I looked for the isotropic strain at which CaO (rock salt) has a width of the top valence band of 1.20 eV, allowing 0.01 eV either way, and used PBEsol in the unnamed code for every run. The available settings are -1.5, 0, +0.5 and +1 %. No runs are possible between or beyond these values.

The first run, at 0 %, gave 1.26 eV. The result lies above the target, but one run says nothing about the direction, so I added a run at +1 %. That gave 1.20 eV. The value of 1.20 eV at +1 % is close enough to 1.20 eV. In total I needed two runs.